# Searching crystals of space group P-3m1 that contain thallium for a given Young's modulus

This page records a search among 8 crystals of space group P-3m1 that contain thallium for a Young's modulus of 71.62 GPa (tolerance 2.00 GPa). Each candidate was calculated individually with PBEsol as implemented in Quantum ESPRESSO 7.5. Earlier calculations provide the formation energy for every candidate, as given in the following table.

| candidate | formation energy (eV/atom) |
|---|---|
| KTlBr2 | -1.36 |
| GaTlAg2O4 | -0.80 |
| KTlCl2 | -1.46 |
| Y3Zn2Tl | -0.38 |
| Y3Mg2Tl | -0.25 |
| KTlI2 | -1.17 |
| Ca3Tl2Cd | -0.46 |
| Y3MgTl2 | -0.40 |

Earlier results for crystals of space group P-3m1 that contain thallium show that those with a higher formation energy mostly have a higher Young's modulus. This tendency guides the choice of the next candidate. The search begins with KTlCl2, which gives 21.68 GPa. The next candidate is GaTlAg2O4, selected for its higher formation energy of -0.80 eV/atom, since the previous value was too low. Its result is 72.85 GPa. This is the crystal that was looked for, and the search concludes after two runs.